Screening crystals that contain indium for a target mean nearest-neighbour distance

Here is how I searched 13 crystals that contain indium for a mean nearest-neighbour distance of 3.11 Å, within 0.04 Å. The runs used PBE in VASP 6.6.1, one candidate at a time. The mean atomic mass is already known for every candidate. Here it is:

| candidate | mean atomic mass (u) |
|---|---|
| Al2In3Sb5 (C2) | 100.72 |
| AlGaIn2Te2S2 (C2) | 80.71 |
| KInCu (half-Heusler) | 72.49 |
| Sc2In (P6_3/mmc) | 68.24 |
| Rb3InO2 (R-3c) | 67.20 |
| Y4Sc2GaInN8 (Pm) | 46.38 |
| In5SbP4 (Imm2) | 81.98 |
| In4AsN3 (Amm2) | 72.03 |
| AlGaIn2N4 (Aem2) | 47.80 |
| In2B2AsN3 (Cm) | 46.03 |
| In2TeS (R-3m) | 97.32 |
| Sc4AlInN6 (Pmmn) | 33.81 |
| In5AsP3N (P1) | 75.60 |

Earlier results help here. For crystals that contain indium, those with a higher mean atomic mass mostly show a larger mean nearest-neighbour distance. So the mean atomic mass guides the search.

The first candidate was Sc2In. Its mean nearest-neighbour distance came out at 3.00 Å. That falls short. A crystal with a higher mean atomic mass should help, so I ran KInCu, whose mean atomic mass is 72.49 u. It gave 3.09 Å. That matches 3.11 Å within the tolerance. This is the one. It took two runs.